For PbBiClO2 (Cmcm), we look for the biaxial strain in the (100) plane at which the minimum direct gap comes to 2.02 eV, allowing 0.01 eV either way. We use TPSS in VASP for each calculation. Keep in mind that the structures were first relaxed with PBEsol, and only then were the values calculated with another method. The available settings are -3, -2, -1 and 0 %, and runs can only be done at these values.

We start at 0 % and get 2.08 eV. Here is what we know so far: the first run used the end of the range, and its value is too high. The remaining settings all lie on one side of it. Trying -1 % next, we get 2.04 eV.

That was the right direction, but we are still short of the target. Going on to -2 % gives 1.99 eV. The settings -2 % and -1 % are neighbours, and the target of 2.02 eV lies between their results, but neither result is within the tolerance. The closest is -1 %, with 2.04 eV. A straight line between the two results reaches the target at about -1.4 %.